The search covers 16 crystals of three elements. Goal: a mean nearest-neighbour distance of 2.05 Å, within 0.03 Å. Each candidate is run separately with r2SCAN in the unnamed code. Each candidate comes with a known mean atomic mass, as follows:

| candidate | mean atomic mass (u) |
|---|---|
| Al4CuRu (I422) | 45.42 |
| LaSc2N3 (P-3m1) | 45.14 |
| HfGeSe4 (I4_1/a) | 94.50 |
| GaNi5P (P4/mmm) | 56.31 |
| Ga6AsP5 (P3m1) | 54.01 |
| MgCdTe2 (P-6m2) | 97.98 |
| BaCu2As2 (I4/mmm) | 82.85 |
| AlGa7Pt4 (P-43m) | 107.95 |
| V3MoO8 (Cm) | 31.40 |
| SrGeO3 (P6_3mc) | 41.65 |
| Ag2SiO3 (Pmmn) | 48.64 |
| Ni2AgSn (Heusler) | 85.99 |
| TiWS4 (Imma) | 59.99 |
| HfNiSi4 (R-3m) | 58.25 |
| Ni2AuSn (Heusler) | 108.27 |
| ZrHfO4 (I-4m2) | 55.62 |

In earlier results on crystals of three elements, mean atomic masses and mean nearest-neighbour distances mostly rise together: a higher mean atomic mass, a larger mean nearest-neighbour distance. That guides the choice.

HfGeSe4 comes first, with a mean nearest-neighbour distance of 2.48 Å. To bring the value down, the next candidate has a lower mean atomic mass: TiWS4 (59.99 u). It returns 2.42 Å. Above target, so V3MoO8 is chosen for its lower mean atomic mass of 31.40 u. It yields 1.83 Å. A straight line through the last two results puts the target at a mean atomic mass of about 42.06 u. Closest among those left is SrGeO3 (41.65 u), which gives 2.03 Å. The search ends here, after four runs. This crystal is the one sought.